## The band gap of crystals that contain titanium and the search for a target value

The question was which of 10 crystals that contain titanium would reach a band gap of 2.22 eV, to within 0.10 eV. To answer it, the band gap was calculated for one candidate after another with SCAN, using GPAW. The atomic positions and cell shapes came from an earlier relaxation with LDA.

The mean atomic mass of each candidate was already known and is listed in the following table.

```
candidate,structure,mean atomic mass (u)
TiTaN2,P-6m2,64
Sr2ZrTiO6,Fm-3m,41
TiSi7C8,P3m1,21
TiTaSi4,F222,57
Ti2NiPtSi4,Pm,58
BaSrZrTiO6,F-43m,46
Ba2ZrTiO6,Fm-3m,51
BaTiO3,cubic perovskite,47
ZrTiSe4,P-4m2,76
BaSrTi2O6,Fm-3m,42
```

Since earlier results for crystals that contain titanium mostly paired a higher mean atomic mass with a smaller band gap, this was used to decide which candidate to try.

First, TiTaN2 was calculated, giving a band gap of 0.00 eV.

The value was too low. The next candidate therefore had a lower mean atomic mass: Sr2ZrTiO6, with 41 u, which gave 3.07 eV.

A linear estimate from the last two results placed the target at a mean atomic mass of about 47 u. The nearest candidate left was BaTiO3 (47 u), which gave 2.25 eV.

BaTiO3 met the target with 2.25 eV, after three runs.